**Strain along [001] under uniaxial stress as a control on the mean nearest-neighbour distance of ZrV (CsCl type)**

The task is to find the strain along [001] under uniaxial stress at which ZrV (CsCl type) has a mean nearest-neighbour distance of 2.876 Å, to within 0.001 Å. The calculations use PBEsol in ABINIT 10.8.3. The choice of settings is limited to -1.2, 0, +1.2 and +2.4 %.

At −1.2 %, the first calculation yields 2.870 Å. The value so far is too low. Since stretching a crystal usually moves its atoms apart, the next run uses +1.2 %. It gives 2.876 Å. The value is close enough to the target, so the search ends after two runs.